The strain along [010] under uniaxial stress at which the band gap of B7SbN8 (Cm) comes to 0.75 eV, within 0.02 eV, is sought. Calculations were performed with GFN1-xTB in tblite. No settings other than -1.5, -0.75, 0, +0.75 and +1.5 % were considered in the calculations.

First, a run at 0 % is performed, giving 0.54 eV.

As the value is too low and a single run gives no direction, a further run at +1.5 % is required. It gives 0.75 eV.

The deviation from the target is within the tolerance. The search was therefore closed.